### Tuning the transverse strain of BaAlBO3F2 (P-62c) by strain along [0001] under uniaxial stress

Task: find the strain along [0001] under uniaxial stress at which BaAlBO3F2 (P-62c) has a transverse strain of −0.22 % (tolerance 0.03 %). Calculations are run with r2SCAN in VASP. Only the settings -1.5, -0.75, +0.75 and +1.5 % are available for calculation.

The first run is made at +0.75 %. Result: −0.12 %. Result so far: too high. It is known that a crystal that is stretched in one direction usually shrinks across it. Accordingly, +1.5 % was run next and gave −0.24 %.

This is within the tolerance, and the search ends. The interpolated setting for −0.22 % is about +1.375 %.